Finding the pressure that gives WMoO6 (Imma) the wanted volume per atom

This entry searches for the pressure at which the volume per atom of WMoO6 (Imma) is 13.788 Å³, allowing 0.020 Å³. rev-vdW-DF2 calculations in CP2K supply the values. The calculations can be set up at 0, 1.5, 3 and 4.5 GPa, and at no other settings.

At 0 GPa the result is 14.115 Å³. The value so far is too high. Since pressure lowers the volume per atom, the next run moves to 3 GPa, which gives 13.799 Å³. That is close enough to the target of 13.788 Å³, and the search stops after two runs.